The question is which biaxial strain in the (001) plane gives Ga2BAs2P (Imm2) a volume per atom of 18.79 Å³, within 0.04 Å³. It is answered by calculations with r2SCAN, carried out in VASP. Calculations are available only at the following settings: 0, +1, +2 and +3 %.

Starting at 0 %, the result is 18.57 Å³. As the result to date is too low, and because stretching a crystal usually gives it more volume, the search moves to +1 %. This gives 18.81 Å³. This value is acceptable, being within the tolerance, and the search concludes with two runs in all.